Selecting from crystals of space group C2/c by their band gaps

This section searches 12 crystals of space group C2/c for a crystal with a band gap of 4.2 eV, to within 0.2 eV. Each candidate in turn is calculated in VASP with LDA. Relaxation of the crystal structures had been carried out with PBE before the present calculations.

The following table gives the mean atomic mass, known already, for all candidates.

```json
[
  {"candidate": "SrCa2", "mean atomic mass (u)": 56},
  {"candidate": "LiTaO3", "mean atomic mass (u)": 47},
  {"candidate": "SbAsO5", "mean atomic mass (u)": 40},
  {"candidate": "GeO2", "mean atomic mass (u)": 35},
  {"candidate": "LiBiO3", "mean atomic mass (u)": 53},
  {"candidate": "MgGeO3", "mean atomic mass (u)": 29},
  {"candidate": "ScGaInN3", "mean atomic mass (u)": 45},
  {"candidate": "MgSiO3", "mean atomic mass (u)": 20},
  {"candidate": "SbPO5", "mean atomic mass (u)": 33},
  {"candidate": "CsGaS2", "mean atomic mass (u)": 67},
  {"candidate": "ZrTaAlC3", "mean atomic mass (u)": 56},
  {"candidate": "LiNbO3", "mean atomic mass (u)": 30}
]
```

Among crystals of space group C2/c, a higher mean atomic mass has mostly gone together with a smaller band gap in earlier results, and the search makes use of this.

For CsGaS2, the first candidate, the calculation gives 2.7 eV. Since the value falls short of the target, the search moves to LiBiO3, whose mean atomic mass of 53 u is lower. Its result is 0.9 eV. The step to LiBiO3 did not bring the value closer to the target, despite the rule of thumb. Evidently the mean atomic mass is not the only factor, and the search proceeds. With the last value too low, MgSiO3 is taken next, as its mean atomic mass (20 u) is lower. The calculation yields 4.3 eV. The crystal sought is therefore this one, found within the tolerance of the target after three runs.